Out of 8 crystals of space group P4/mmm, which has a density of 6.70 g/cm³, within 0.30 g/cm³? I computed candidates one after another with revPBE in the unnamed plane-wave code.

Each candidate's mean atomic mass is known in advance:

```json
[
  {"candidate": "TaSbSe", "mean atomic mass (u)": 127},
  {"candidate": "FePt", "mean atomic mass (u)": 125},
  {"candidate": "MnPt", "mean atomic mass (u)": 125},
  {"candidate": "Zr3TiN4", "mean atomic mass (u)": 47},
  {"candidate": "TiO", "mean atomic mass (u)": 32},
  {"candidate": "NiPt", "mean atomic mass (u)": 127},
  {"candidate": "ZnNi", "mean atomic mass (u)": 62},
  {"candidate": "NaBi", "mean atomic mass (u)": 116}
]
```

The choice uses a trend from earlier results for crystals of space group P4/mmm: where the mean atomic mass is higher, the density is mostly higher too.

1. FePt goes first and gives a density of 14.59 g/cm³.
2. Since the value is too high, the next candidate is Zr3TiN4, whose mean atomic mass is lower (47 u). Result: 6.67 g/cm³.

That is the one, so no further candidates need to be checked.